**Finding the share of Ga replaced by Cd that gives Al2Ga4AsP5 (Pmm2) a chosen maximum gap near the Fermi level**

The task is to find the share of Ga replaced by Cd at which Al2Ga4AsP5 (Pmm2) has a maximum gap near the Fermi level of 1.345 eV, within 0.004 eV. The calculations use PBE+D3(BJ) in VASP 6.6.1. The structures were relaxed with PBEsol before these calculations. Results can be obtained at 0, 6.25, 12.5 and 25 % only.

The search begins at 0 %, which gives 1.461 eV.

The first run used an end setting. Its result is too high. So the remaining candidates all lie on one side. The run at 6.25 % comes next. It yields 1.345 eV. The result is close enough to the target. No further runs are needed.